Crystals of space group P-6m2 and the search for a wanted minimum direct gap

Using LDA in FLEUR MaX-R8.1, we calculate the minimum direct gap of 11 crystals of space group P-6m2 one after the other until one reaches 4.23 eV within 0.07 eV. We take the crystal structures from relaxations carried out beforehand with rev-vdW-DF2.

The table below gives the known mean atomic mass of each candidate.

| candidate | mean atomic mass (u) |
|---|---|
| GaInSe2 | 85.6 |
| BN | 12.4 |
| SiC | 20.0 |
| WMo3O8 | 50.0 |
| Ga2SeS | 62.6 |
| WMo3Se8 | 92.0 |
| W2Te3Se | 138.2 |
| B2AsN | 27.6 |
| Al2SeS | 41.2 |
| In2SeS | 85.2 |
| GaP | 50.3 |

The choice of the next candidate follows a trend seen in earlier results for crystals of space group P-6m2: a higher mean atomic mass mostly comes with a smaller minimum direct gap.

A first calculation, for GaP, returns 0.69 eV. Since the result falls short of the target, the next candidate has a lower mean atomic mass. We take BN (12.4 u) and find 4.26 eV. Here the result agrees with the target of 4.23 eV, which identifies this crystal as the one sought.